Search over biaxial strain in the (0001) plane for a target minimum optical phonon frequency of SrPtSb (P-6m2)

Target: a minimum optical phonon frequency of 52.8 cm⁻¹ (within 0.6 cm⁻¹) for SrPtSb (P-6m2). The biaxial strain in the (0001) plane is varied and each setting is calculated with PET-OMat-S in UPET 0.3.1. Calculations are available only at -0.75, 0, +0.75 and +1.5 %.

Starting at 0 %, the run gives 42.1 cm⁻¹. This is too low, and one run does not show which way to go, so a second run is made at -0.75 %. It gives 40.5 cm⁻¹. Since the last step led away from the target, the search turns to +1.5 %. The result is 53.0 cm⁻¹. With this run the target of 52.8 cm⁻¹ is reached within the tolerance, after three runs in all. The runs, interpolated, place exactly 52.8 cm⁻¹ near +1.472 %.